The aim was to find which of 12 crystals of space group C2/m that contain sulfur had a band gap of 3.072 eV, within 0.080 eV. The band gap was calculated for one candidate at a time with PBE0@PBE in GPAW. Relaxed structures were taken from prior PBEsol calculations. The mean atomic mass of every candidate was already known and is listed below.

```
candidate   mean atomic mass (u)
Na3YIn2S6                   48.3
Pb4TeSe2S                  143.3
BiS2                        91.0
Li3AlGa2S6                  31.6
Pb2TeS                     143.5
BaSn2PbS4                   88.8
Li2LaBiS4                   61.3
YTlTeS                     113.2
Li2YBiS4                    55.0
NaTlSb2S4                   74.9
Pb6Te3Se2S                 151.3
Cs2PdPt2S4                  99.0
```

Among crystals of space group C2/m that contain sulfur, a higher mean atomic mass mostly went with a smaller band gap in earlier results, and the search made use of this.

The first candidate was NaTlSb2S4, with a band gap of 1.296 eV. To raise the value, a lower mean atomic mass was needed. Li3AlGa2S6, with a mean atomic mass of 31.6 u, came next and gave 3.103 eV. The value was within the tolerance, so this crystal was taken as the result of the search.